Target: a density of 5.845 g/cm³ within 0.010 g/cm³ for GaInSb2 (P3m1). Variable: biaxial strain in the (10-10) plane. Calculations: PBEsol, VASP. Only the settings -3, -2, -1 and 0 % are available for calculation.

At 0 %, the first run gives 5.628 g/cm³. It is known that stretching a crystal usually lowers its density. With the value too low, the search moves to -2 %, which gives 5.772 g/cm³.

A straight line through the last two runs reaches the target at about -3.0 %. The nearest available setting is -3 %, which gives 5.839 g/cm³. 5.839 g/cm³ at -3 % is within the tolerance. Search finished after three runs.